The change in volume per atom of antimony-doped crystals that contain phosphorus and the search for a target value

The aim is to find which of 11 antimony-doped crystals that contain phosphorus has a change in volume per atom of 0.27 %, within 0.06 %. The change in volume per atom is calculated for one candidate at a time, with r2SCAN in the unnamed plane-wave code.

The candidates are listed below together with their distance to the site's neighbours. Each value is taken from earlier calculations.

| candidate | crystal structure | defect | mean distance to neighbours (Å) |
|---|---|---|---|
| Al5GaAs3P2N | Cm | Sb-doped, cell of 36 atoms | 2.549 |
| Pd5SnP | P4/mmm | Sb-doped, cell of 28 atoms | 2.856 |
| Al2Ga2AsPN2 | P2 | Sb-doped, cell of 32 atoms | 2.509 |
| MoP | WC type | Sb-doped, cell of 36 atoms | 2.618 |
| Ca3Zn2Cu2P4 | P-3m1 | Sb-doped, cell of 33 atoms | 2.517 |
| In2AsP | Pmn2_1 | Sb-doped, cell of 32 atoms | 2.774 |
| Zn3P2 | P4_2/nmc | Sb-doped, cell of 40 atoms | 2.662 |
| Ga2AsP | P-4m2 | Sb-doped, cell of 32 atoms | 2.573 |
| In3AgP2Te2 | P-4m2 | Sb-doped, cell of 32 atoms | 2.844 |
| Cu2AgPS4 | Pmn2_1 | Sb-doped, cell of 32 atoms | 2.552 |
| ZnSiP2 | I-42d | Sb-doped, cell of 40 atoms | 2.675 |

Earlier results for antimony-doped crystals that contain phosphorus point to a relation between distance to the site's neighbours and change in volume per atom. A larger distance to the site's neighbours mostly comes with a smaller change in volume per atom. The search is guided by this relation. Beginning with Sb-doped In2AsP, the calculated change in volume per atom is 1.35 %. Since the result lies above the target, a crystal with a larger distance to the site's neighbours is taken next: Sb-doped Pd5SnP, at 2.856 Å, which gives 0.29 %. The target was 0.27 %, and this result lies within the tolerance. This crystal is therefore the one that was sought.